Shear strain between [11-20] and [1-100] as a control on the Fermi velocity of MoN (NiAs type)

Using LDA in VASP, we look for the shear strain between [11-20] and [1-100] that brings the Fermi velocity of MoN (NiAs type) to 6.90 ×10⁵ m/s, allowing a tolerance of 0.01 ×10⁵ m/s. No settings other than 0, +1.8, +3.6 and +5.4 % were considered in the runs.

The first run, at 0 %, gives 7.20 ×10⁵ m/s.

With the extreme setting already giving too high a value, the search can only proceed in one direction. The next run therefore uses +1.8 %, and the value it gives is 7.15 ×10⁵ m/s.

That moved toward the target without reaching it. Continuing in the same direction to +3.6 % gives 7.05 ×10⁵ m/s.

The last two runs, joined by a straight line, point to roughly +6.3 %. At +5.4 %, the closest setting available, the value is 6.90 ×10⁵ m/s.

The value falls within the tolerance, and the search stops here, having used four runs.